**Finding the pressure that gives MoC (WC type) a target elastic constant C33**

The question is which pressure gives MoC (WC type) an elastic constant C33 of 770 GPa, within 4 GPa. Runs at several settings with PET-OMAD-S in UPET answer it. For reference, the available settings are 0, 2.5, 5 and 10 GPa, and no others.

The search starts at 0 GPa, with a result of 761 GPa.

Since the first run already used the outermost setting and fell short, only one side of the range is left to try. With 5 GPa, the value comes out at 799 GPa.

Since the runs at 0 GPa and 5 GPa bracket the target, we try 2.5 GPa, which lies between them. The result is 780 GPa.

The search ends without a match. The target of 770 GPa lies between the results for 0 GPa and 2.5 GPa, two neighbouring settings, but neither is within the tolerance. The closest is 0 GPa, with 761 GPa. A straight line between the two results reaches the target at about 1.2 GPa.